Candidates: 9 indium-doped crystals that contain tin. Target substitution energy: 0.248 eV, within 0.040 eV. Method: MACE-MPA-0 in MACE, one candidate at a time.

The table lists the distance to the site's neighbours for each candidate. The values come from earlier calculations.

```
candidate  crystal structure                             defect  mean distance to neighbours (Å)
Si2Ge3Sn5                R3m         In-doped, cell of 30 atoms                           2.7814
SiGeSnN4                  Pm         In-doped, cell of 28 atoms                           2.1086
PtSnSe4                 Imma         In-doped, cell of 24 atoms                           2.8012
SnO2                    Pbcn         In-doped, cell of 24 atoms                           2.1708
Si4SnC5                 P3m1         In-doped, cell of 40 atoms                           2.1705
Si2Ge3Sn                  Cm         In-doped, cell of 24 atoms                           2.5932
SnAsSe3                    –  In-doped, sheet, cell of 30 atoms                           2.8199
Mo3Sn                  Pm-3n         In-doped, cell of 32 atoms                           2.8645
Cs2SnCl6               Fm-3m         In-doped, cell of 36 atoms                           2.5600
```

Earlier results cover indium-doped crystals that contain tin. In these, the substitution energy is mostly lower where the distance to the site's neighbours is larger. The search uses this as a guide.

The opening candidate, In-doped PtSnSe4, yields -0.077 eV.

Too low. In-doped Si2Ge3Sn, with a smaller distance to the site's neighbours of 2.5932 Å, comes next. It yields 0.274 eV.

This crystal meets the target of 0.248 eV. The search stops.